I search 13 crystals of space group R-3 that contain oxygen for a density of 6.9 g/cm³, allowing 0.2 g/cm³. One candidate at a time, I compute the density with r2SCAN+D3(BJ) in the unnamed code. Known in advance is the mean atomic mass of each candidate, as follows.

| candidate | mean atomic mass (u) |
|---|---|
| LiNbO3 | 29.6 |
| MgTiO3 | 24.0 |
| HfCdO3 | 67.8 |
| ScGa3O6 | 35.0 |
| La2MgHfO6 | 57.7 |
| Sc4Ti3O12 | 27.1 |
| NaNbO3 | 32.8 |
| HfZnO3 | 58.4 |
| Al3GaO6 | 24.7 |
| GaInO3 | 46.5 |
| La2MgGeO6 | 47.1 |
| La2MgSiO6 | 42.6 |
| KNbO3 | 36.0 |

In earlier results for crystals of space group R-3 that contain oxygen, the density is mostly higher when the mean atomic mass is higher. This tells me which candidate to try.

1. I begin with HfZnO3 and get a density of 8.5 g/cm³.
2. The value is too high, so the next candidate is GaInO3, with a lower mean atomic mass of 46.5 u. It yields 7.0 g/cm³.

That matches the target of 6.9 g/cm³ within the tolerance, so I stop here.